Sought: the biaxial strain in the (100) plane that brings the in-plane stress of Rb2GeS3 (C2/m) to −0.365 GPa, within 0.040 GPa. Each run uses MACE-MPA-0+D3(BJ) in MACE 0.3.16. Runs are restricted to -1, -0.5, +0.5 and +1 %, and the search is confined to these settings.

First, −0.5 %: the run gives −0.193 GPa. It is known that more stretching needs more tensile stress. Because the current value is too high, the next run used −1 % and obtained −0.393 GPa. Since the result is within the tolerance, the search ends. Interpolating between the runs places exactly −0.365 GPa near −0.930 %.